The aim was to find the pressure at which the band gap of Hf3SiO8 (P2/m) reached 3.086 eV, within 0.009 eV. Calculations with PBEsol in VASP 6.6.1 were used. Runs were possible only at 0, 4, 8 and 12 GPa.

At 0 GPa, the first run gave 2.892 eV.

The search opened at an extreme setting. The value there was under the target, so the next run moved inward to 8 GPa, which yielded 2.994 eV.

The last two results, joined by a straight line, pointed to about 15.2 GPa. The nearest setting was 12 GPa, which gave 3.082 eV.

The result fell inside the tolerance, so no further runs were made. The search took three runs.